At which pressure does the lattice parameter a of Al2AgSn2Sb (P-6m2) come to 4.8231 Å, within 0.0060 Å? We answer this with calculations using PBE+D3 in CP2K. Calculations were possible only at 0, 1.5, 3 and 6 GPa.

The first run, at 0 GPa, gives 4.9487 Å. The value so far is too high. Since pressure usually shortens the lattice parameters, the next setting should lie on the side that corrects this, so we try 3 GPa, which gives 4.8804 Å. Going by a straight line through the last two runs, the target lies at about 5.5 GPa. So the next run is at 6 GPa, the nearest possible setting, which gives 4.8243 Å. That is close enough to the target of 4.8231 Å, and the search stops after three runs.